For GeO2 (rutile), the lattice thermal conductivity at 300 K is to be brought to 37.60 W/(m K), within 0.80 W/(m K), by varying the biaxial strain in the (001) plane. Calculations with PET-OMat-S in UPET 0.3.1 supply the values. Results can be obtained at -1.2, 0, +1.2 and +2.4 %, but not at intermediate settings.

The search begins at 0 %, which gives 32.68 W/(m K). The value is below the target, but the direction of change is not yet known. At +1.2 %, a second run gives 27.46 W/(m K). A straight line through the last two runs reaches the target at about −1.1 %. The nearest available setting is −1.2 %, which gives 37.45 W/(m K). The result of 37.45 W/(m K) at −1.2 % lies within the tolerance. The search ends after three runs.